The search covers 9 crystals that contain vanadium. The goal is a band gap of 2.4 eV within 0.1 eV, calculated for each candidate in turn with HSE06 in VASP 6.6.1. Before these calculations, another method, PBE+D3(BJ), relaxed the structures.

The mean atomic mass is known for all candidates and appears in the following table.

```
candidate	mean atomic mass (u)
Ti2VSe2S4 (P3m1)	48.10
ScVAs2Cl2 (Pm)	52.77
VPt2Te6 (C2/m)	134.08
HfVSe3S (P3m1)	83.07
VOF3 (Pnc2)	24.79
TaVW2O11 (R3m)	51.70
TaVMo2O11 (R3m)	39.99
TaVSe5 (Pm)	89.54
VInN2Cl2 (Cm)	44.11
```

Past results for crystals that contain vanadium guide the search. In these crystals a higher mean atomic mass mostly means a smaller band gap.

The first candidate is HfVSe3S, and its band gap comes out as 0.0 eV. Too low, so you choose VOF3, whose mean atomic mass is lower at 24.79 u. The calculation gives 3.5 eV. A linear estimate from the last two results points to a mean atomic mass near 43.11 u. The closest remaining candidate is VInN2Cl2 (44.11 u), which yields 2.7 eV. A straight line through the two latest results reaches the target at a mean atomic mass of about 51.36 u. The best match left is TaVW2O11 (51.70 u), and it yields 2.5 eV. That matches the target of 2.4 eV, and the search ends after four runs.